Among 10 films that contain niobium, one with a surface energy of 1.921 J/m², within 0.090 J/m², is sought. Candidates are calculated one at a time with PBE in CP2K.

From earlier calculations, the mean nearest-neighbour distance of every candidate is already known.

```json
[
  {"candidate": "NbCo3(10-10)", "crystal structure": "P6_3/mmc", "film": "9.0 Å", "mean nearest-neighbour distance (Å)": 2.442},
  {"candidate": "NbWSi4(010)", "crystal structure": "P2_1/m", "film": "4.6 Å", "mean nearest-neighbour distance (Å)": 2.551},
  {"candidate": "TiNbSi4(110)", "crystal structure": "F222", "film": "4.1 Å", "mean nearest-neighbour distance (Å)": 2.503},
  {"candidate": "TaNbC2(110)", "crystal structure": "P4/mmm", "film": "8.9 Å", "mean nearest-neighbour distance (Å)": 2.138},
  {"candidate": "NbSiGeC(11-20)", "crystal structure": "P3m1", "film": "7.3 Å", "mean nearest-neighbour distance (Å)": 2.107},
  {"candidate": "Nb2O5(010)", "crystal structure": "Pmmn", "film": "6.4 Å", "mean nearest-neighbour distance (Å)": 1.870},
  {"candidate": "TaNbN2(010)", "crystal structure": "Imm2", "film": "7.2 Å", "mean nearest-neighbour distance (Å)": 2.116},
  {"candidate": "TaNbC(11-20)", "crystal structure": "P3m1", "film": "7.8 Å", "mean nearest-neighbour distance (Å)": 2.123},
  {"candidate": "NbRuO4(100)", "crystal structure": "Cmmm", "film": "9.7 Å", "mean nearest-neighbour distance (Å)": 1.965},
  {"candidate": "NbW2(001)", "crystal structure": "I4/mmm", "film": "19.4 Å", "mean nearest-neighbour distance (Å)": 2.730}
]
```

Earlier results for films that contain niobium show that those with a larger mean nearest-neighbour distance mostly have a higher surface energy, and this guides the choice. The search starts with NbWSi4(010), which gives 2.103 J/m². That is too high, so a crystal with a smaller mean nearest-neighbour distance comes next: TiNbSi4(110), with 2.503 Å. It gives 1.936 J/m². This crystal is the one that was looked for, so the search ends here.